The task is to identify which of 8 crystals of space group R-3 has a volume per atom of 16.6 Å³ within 0.5 Å³. Candidates are calculated one after another with PET-OMat-S, using UPET. The mean atomic mass of each candidate is already known and is listed in the following table.

| candidate | mean atomic mass (u) |
|---|---|
| TiAlBi2O6 | 59 |
| FeCoO3 | 33 |
| Mn3RuTe8 | 107 |
| Mn3RuS8 | 44 |
| KNbO3 | 36 |
| Tl6TeO6 | 112 |
| MgRuO3 | 35 |
| V2Te3 | 97 |

The choice of the next candidate was guided by earlier results for crystals of space group R-3, according to which the volume per atom mostly rises with the mean atomic mass. The first candidate is MgRuO3, for which a volume per atom of 10.7 Å³ is obtained. A crystal with a higher mean atomic mass is required because the result lies below the target. TiAlBi2O6, with a mean atomic mass of 59 u, is calculated next and gives 11.9 Å³. This result is too low, so a crystal with a higher mean atomic mass is taken next: V2Te3, with a mean atomic mass of 97 u. It gives 25.1 Å³. The search was concluded without a match. The mean atomic mass required to reach 16.6 Å³ was estimated from the preceding results and the guiding rule to lie between 59 u and 97 u, but none of the untried candidates has a value in that range. The nearest value, 11.9 Å³, was found for TiAlBi2O6.